Worked exercise: using PBEsol in VASP 6.6.1, determine the shear strain between [010] and [001] for which the mean nearest-neighbour distance of TiTaSi2Ge2 (F222) equals 2.5574 Å to within 0.0006 Å. The settings at which a run can be made are 0, +1.5, +3 and +4.5 %, and none besides.

Starting at 0 %, the result is 2.5690 Å. The opening run, at an extreme setting, gave too high a value. That leaves settings on a single side. Next is +1.5 %, with a result of 2.5649 Å. A straight line through the last two runs reaches the target at about +4.2 %. The nearest available setting is +4.5 %, which gives 2.5574 Å. This lies within the tolerance, so we are finished after three runs.